We look for the biaxial strain in the (001) plane that brings the volume per atom of HfTiPb2O6 (Pmm2) to 13.640 Å³, within 0.020 Å³, using PBEsol calculations in GPAW. Runs are possible only at the following settings: 0, +0.8, +1.6 and +2.4 %.

A first run at 0 % yields 13.437 Å³. +0.8 % is chosen next, because the value is too low and stretching a crystal usually gives it more volume. It gives 13.530 Å³.

A linear estimate from the last two runs gives about +1.75 %. The next run uses the nearest setting, +1.6 %, and gives 13.644 Å³. This meets the target: +1.6 % gives 13.644 Å³, after three runs.

The runs above, listed in the order in which they were carried out:

| strain (%) | volume per atom (Å³) |
|---|---|
| 0 | 13.437 |
| 0.8 | 13.530 |
| 1.6 | 13.644 |